**Screening crystals of four elements for a target formation energy**

Which of 13 crystals of four elements has a formation energy of −0.483 eV/atom, to within 0.100 eV/atom? The formation energy is calculated with SevenNet-0 in SevenNet 0.13.0, one candidate at a time. The table lists the candidates together with their mean atomic masses, which are already known.

| candidate | structure | mean atomic mass (u) |
|---|---|---|
| ZrHf4W3C8 | Cm | 91 |
| ErNbInC | P6_3mc | 97 |
| Si3Ge8Sn6C3 | Pm | 71 |
| Sr2TaBiO6 | P4/mmm | 66 |
| Cu3Ag6Pd3Sn4 | Cm | 102 |
| Na2PClO8 | P3 | 20 |
| SrCaRu2O6 | Amm2 | 43 |
| LaAl2BiO6 | P-3m1 | 50 |
| CoPd2PtSi4 | Pm | 72 |
| HfSi2GeO8 | I-4m2 | 36 |
| Cs2AgAuO2 | Amm2 | 100 |
| BeIn2P2S | P-6m2 | 55 |
| Zr2HfSiO8 | Pmm2 | 43 |

For crystals of four elements, earlier results indicate that the formation energy is mostly higher where the mean atomic mass is higher. We let this steer the search.

We begin with Zr2HfSiO8, and its formation energy is found to be −2.939 eV/atom. Too low, so a higher mean atomic mass is wanted. We take Cu3Ag6Pd3Sn4 (102 u), which yields −0.135 eV/atom. A straight line through the last two results puts the target at a mean atomic mass of about 95 u. Of the candidates left, ErNbInC (97 u) comes nearest, and it gives −0.495 eV/atom. This is the crystal that meets the target of −0.483 eV/atom, and we stop after three runs.